For TiH2 (I4/mmm), the thickness of a film with (101) faces is varied until the density of states near the Fermi level reaches 0.483 states/eV per atom, within 0.004 states/eV per atom. Each value comes from r2SCAN in GPAW 26.7.0. The crystal structures were relaxed beforehand with PBE. The calculations can be run at 5.1, 7.6, 10.2 and 12.7 Å and at no other settings.

Starting at 7.6 Å, the result is 0.494 states/eV per atom. That is too high, and one run does not show which way to go, so a second run is made at 12.7 Å. It gives 0.461 states/eV per atom. With the target between 7.6 Å and 12.7 Å, 10.2 Å is the next setting. The result is 0.485 states/eV per atom. This meets the target of 0.483 states/eV per atom within tolerance, and the search ends after three runs in total.

Below is the full list of runs described above, in chronological order.

\begin{tabular}{lr}
\hline
thickness (Å) & DOS within 0.2 eV of the Fermi level (states/eV per atom) \\
\hline
7.6 & 0.494 \\
12.7 & 0.461 \\
10.2 & 0.485 \\
\hline
\end{tabular}